Target minimum direct gap: a search through films with (010) faces that contain antimony

The question was which of 13 films with (010) faces that contain antimony came to a minimum direct gap of 0.592 eV, within 0.060 eV. Candidates were calculated one after the other with PBEsol in VASP 6.6.1.

Earlier calculations had given the mean nearest-neighbour distance for every candidate. These values are listed below.

| candidate | crystal structure | film | mean nearest-neighbour distance (Å) |
|---|---|---|---|
| Al2GaSb3(010) | Imm2 | 13.1 Å | 2.659 |
| Al4SbAs3(010) | Cm | 10.3 Å | 2.470 |
| BiSbTe2S(010) | Cm | 8.4 Å | 2.698 |
| MgSb2(010) | P2_1/m | 8.1 Å | 2.844 |
| Sc2Sb2Te5Se(010) | Cm | 4.0 Å | 2.713 |
| Al4SbAs2P(010) | Cm | 4.1 Å | 2.390 |
| AlGa3Sb4(010) | Cm | 8.7 Å | 2.645 |
| Bi3SbTe4Se2(010) | Cm | 6.4 Å | 2.766 |
| Ga4InSb4P(010) | Cm | 4.3 Å | 2.509 |
| Al6Sb3AsP2(010) | Cm | 18.6 Å | 2.452 |
| Al2CdSnSb4(010) | Cm | 11.2 Å | 2.692 |
| Al6SbAs3P2(010) | Cm | 18.1 Å | 2.413 |
| Li2NbSbO6(010) | Amm2 | 6.6 Å | 1.878 |

Among films with (010) faces that contain antimony, a larger mean nearest-neighbour distance had mostly gone with a smaller minimum direct gap in earlier results. The search was steered by this.

Run 1 was on Li2NbSbO6(010). The minimum direct gap came to 2.270 eV. Since the value was too high, the next candidate needed a larger mean nearest-neighbour distance. AlGa3Sb4(010), at 2.645 Å, was run and gave 0.985 eV. Too high, so a crystal with a larger mean nearest-neighbour distance was taken next: MgSb2(010) (mean nearest-neighbour distance 2.844 Å). It gave 0.620 eV. The run on MgSb2(010) gave 0.620 eV, which met the target of 0.592 eV. Search complete after three runs.